For Na3ClO (Pm-3m), the biaxial strain in the (001) plane is sought at which the density comes to 2.278 g/cm³, with a tolerance of 0.007 g/cm³. Each run uses r2SCAN as implemented in the unnamed code. The available runs are restricted to the settings -2, -1, 0, +1 and +2 %.

Starting at 0 %, the calculation returns 2.245 g/cm³. It is known that stretching a crystal usually lowers its density. With the present value too low, the appropriate next setting is -2 %, and it gives 2.319 g/cm³. A straight line through the last two runs reaches the target at about -0.9 %. The nearest available setting is -1 %, which gives 2.281 g/cm³. This lies within the tolerance, and the search is complete after three runs.